## Crystals of space group Pm: locating a crystal by its Young's modulus

Calculations with PBE in the unnamed plane-wave code, done one candidate at a time, were used to find which of 10 crystals of space group Pm has a Young's modulus of 58.94 GPa, within 6.00 GPa. Earlier calculations give the following volumes per atom for the candidates:

```
candidate    volume per atom (Å³)
AlIn3N4                      14.5
Mg2ZnCdTe4                   33.6
Si4GeSnC2                    17.0
Mg2ZnCdSe4                   26.8
Ge3SnTe2Se2                  27.3
Mg2ZnCdS4                    23.1
Hf5GeN8                      15.6
Si4GeSnN8                    11.9
V3Bi3N8                      16.8
Ge3SnTe2S2                   26.2
```

The choice is guided by earlier results for crystals of space group Pm, where a larger volume per atom mostly came with a lower Young's modulus. Ge3SnTe2Se2 first: 47.07 GPa. Too low. Moving to a smaller volume per atom, I ran Ge3SnTe2S2 (volume per atom 26.2 Å³) and got 39.75 GPa. The result for Ge3SnTe2S2 moved away from the target, against the rule of thumb, so volume per atom is not the only factor. Since the value is too low, a smaller volume per atom is needed. Si4GeSnC2, with 17.0 Å³, gives 184.27 GPa. The result is too high. Mg2ZnCdS4, whose volume per atom is 23.1 Å³ and so larger, gives 56.03 GPa. That is close enough to 58.94 GPa to be within the tolerance, so this crystal is the one sought.